Here we look for a share of Pb replaced by Cd that brings the density of PbSe (rock salt) to 7.473 g/cm³. The tolerance is 0.040 g/cm³. The runs use PET-OMAD-S in UPET. Only a fixed set of settings can be run: 0, 25, 50 and 75 %.

We start at 25 %. The result is 8.069 g/cm³. Too high. We do not yet know which way the setting should move. A second run at 75 % gives 7.492 g/cm³. Good, that is within the tolerance. No more runs are needed.